The aim here is to find the strain along [0001] under uniaxial stress at which the band gap of SiC (R3m) reaches 2.285 eV, within 0.008 eV. Calculations with rSCAN in VASP 6.6.1 provide the answer. Before these calculations, the crystal structures had been relaxed with a different method, r2SCAN. Runs are available at 0, +1.2, +2.4 and +3.6 % and at no other settings.

At 0 %, the opening run comes out at 2.390 eV.

The search began at the edge of the range, where the result turned out too high. That narrowed the options to settings on one side only, and the following run, with +2.4 %, gives 2.287 eV.

This result is close enough to the target of 2.285 eV, and the search stops.